The search covers 12 crystals of space group Cm that contain sulfur and stops at one whose formation energy is -1.8454 eV/atom, within 0.0600 eV/atom. Calculations use r2SCAN+D3(BJ) in VASP, one candidate per run. Already known for every candidate is the mean atomic mass, listed here:

| candidate | mean atomic mass (u) |
|---|---|
| As2Te2S | 87 |
| GaSb3Te2Se2S2 | 91 |
| Bi5SbTe4S5 | 122 |
| WMoSeS3 | 76 |
| NbReMoS6 | 63 |
| Bi2Sb2Te5S | 133 |
| ReWS4 | 83 |
| ZrHf2Se5S | 97 |
| WMoSe3S | 91 |
| Zr2Hf3SeS9 | 72 |
| NbWTe2S2 | 99 |
| BiSbS3 | 85 |

Earlier results for crystals of space group Cm that contain sulfur show that those with a higher mean atomic mass mostly have a higher formation energy. The search uses this to choose the next candidate. Calculation of Bi5SbTe4S5 comes first and gives -0.3314 eV/atom. Too high. The next candidate, Zr2Hf3SeS9, has a lower mean atomic mass of 72 u and gives -1.8498 eV/atom. With this value inside the tolerance, the crystal is the one sought, and the workflow finishes after two runs.